We want the share of Se replaced by S at which Ge2Sn2TeSe3 (Pm) has a lattice parameter c of 11.4284 Å, to within 0.0300 Å. To find it we run rev-vdW-DF2 in Quantum ESPRESSO at several settings. Only 0, 33.3, 66.7 and 100 % are available as settings for a run.

The first run, at 100 %, gives 10.9188 Å. Because the first run already used an extreme setting and its value was too low, the search can only move in one direction. We tried 33.3 % next, which gives 11.3536 Å. We moved in the right direction, just not far enough. The next run is at 0 %, further on, and gives 11.4226 Å. That is close enough to 11.4284 Å to count, so the search ends after three runs.

The runs described above are listed below in the order in which they were made.

```
share replaced (%)    c (Å)
100                 10.9188
33.3                11.3536
0                   11.4226
```